I want the pressure at which the lattice parameter c of SiPbC2 (Pmm2) reaches 7.420 Å, within 0.009 Å. I calculate it with r2SCAN+rVV10 in VASP. Only 0, 0.5, 1, 1.5 and 2 GPa can be computed, so I stay with those.

I start at 0 GPa. It gives 7.482 Å. So far the result is too high. I know that pressure usually shortens the lattice parameters. That points to 0.5 GPa, and there I got 7.422 Å. That meets the target of 7.420 Å, and I end the search.